Goal: among 8 beryllium-doped crystals, one with a change in volume per atom of -1.62 %, within 0.07 %. The change in volume per atom is calculated per candidate with r2SCAN+D3(BJ)-ATM in the unnamed code. For each candidate the distance to the site's neighbours is already known from previous calculations, as shown below.

```
candidate,crystal structure,defect,mean distance to neighbours (Å)
ZnTe,zinc blende,"Be-doped, cell of 32 atoms",2.48
MgSiP2,I-42d,"Be-doped, cell of 40 atoms",2.28
LiZrAlPd,F-43m,"Be-doped, cell of 32 atoms",2.68
Cu2ZnSnS4,I-4,"Be-doped, cell of 32 atoms",2.14
ZnS,wurtzite,"Be-doped, cell of 36 atoms",2.15
Ga2O3,C2/m,"Be-doped, cell of 40 atoms",1.68
InCuSe2,I-42d,"Be-doped, cell of 32 atoms",2.26
BSb,zinc blende,"Be-doped, cell of 32 atoms",2.33
```

Among beryllium-doped crystals, a larger distance to the site's neighbours has mostly gone with a larger change in volume per atom in earlier results. The search uses this to choose candidates.

We start with Be-doped BSb and obtain a change in volume per atom of 1.11 %.

This is too high, so the next candidate has a smaller distance to the site's neighbours: Be-doped Ga2O3, with 1.68 Å. It gives -1.66 %.

The search ends with this crystal, which meets the target after two runs.